Target: a maximum zone-centre phonon frequency without LO shift of 677.06 cm⁻¹, within 20.00 cm⁻¹. Candidates: 14 crystals of three elements. Method: SevenNet-l3i5+D3(BJ) in SevenNet 0.13.0, one crystal per run. From earlier calculations, the bulk modulus of each candidate is already known:

| candidate | bulk modulus (GPa) |
|---|---|
| GePbO4 (Cmmm) | 154.9 |
| ZrHfO4 (Cmmm) | 210.3 |
| SrZn3O4 (R-3m) | 140.6 |
| YInN2 (C2/m) | 160.0 |
| Na3Ag2Cl5 (C2/m) | 35.3 |
| MgSn3O4 (Pmm2) | 35.0 |
| TiPtS4 (P2/m) | 61.6 |
| ZnSiO3 (Cm) | 121.2 |
| HfSi5C6 (P3m1) | 195.0 |
| ScAlO3 (R32) | 204.4 |
| Cs3CdCl5 (I4/mcm) | 12.4 |
| CaMg4O5 (Immm) | 140.2 |
| HfSiC2 (P6_3mc) | 165.1 |
| Na3LiS4 (P-3m1) | 30.5 |

In earlier results for crystals of three elements, candidates with a higher bulk modulus mostly showed a higher maximum zone-centre phonon frequency without LO shift. That trend guides the selection here. Starting with SrZn3O4, we obtain 509.10 cm⁻¹. To bring the value up toward the target, we try a higher bulk modulus. HfSi5C6, at 195.0 GPa, gives 878.02 cm⁻¹. The last two results, joined by a straight line, indicate a bulk modulus of about 165.4 GPa. The next candidate is therefore HfSiC2, whose bulk modulus of 165.1 GPa is closest, and the calculation gives 800.75 cm⁻¹. To bring the value down toward the target, we try a lower bulk modulus. GePbO4, at 154.9 GPa, gives 677.06 cm⁻¹. That meets the requirement, and this crystal is the one the search was after. The search took four runs.